Surface energy of TiNbCN (R3m) as a function of thickness of a film with (11-20) faces

We search for the thickness of a film with (11-20) faces that brings the surface energy of TiNbCN (R3m) to 2.804 J/m² ± 0.020 J/m², using MACE-MPA-0 in MACE. The accessible settings are limited to 4.6, 6.1, 7.7 and 9.2 Å.

The first run, at 7.7 Å, gives 2.503 J/m². The result falls short of the target. A run at 4.6 Å shows which way to move, giving 2.817 J/m². With the result this close to 2.804 J/m², within the tolerance, no further runs are needed. The search took two runs.